The target here is a band gap of 3.315 eV for CuH4Cl2O2 (Pmna), accepted within 0.020 eV. Runs at different values of the pressure are calculated with HSE06+D3(BJ) in VASP 6.6.1 until one meets it. The crystal structures used here were relaxed beforehand with r2SCAN+D3(BJ). Runs are available only at the following settings: 0, 2.5, 5 and 7.5 GPa.

The first run, at 0 GPa, gives 3.360 eV. The first run used the setting at one end of the available range, and its result was too high. Only settings on one side of it remain, so the next run uses 2.5 GPa, which gives 3.283 eV. No available setting meets the tolerance. The neighbouring settings 0 GPa and 2.5 GPa give results on either side of 3.315 eV, and of the two, 2.5 GPa comes closest with 3.283 eV. Interpolating linearly between them places the target near 1.5 GPa.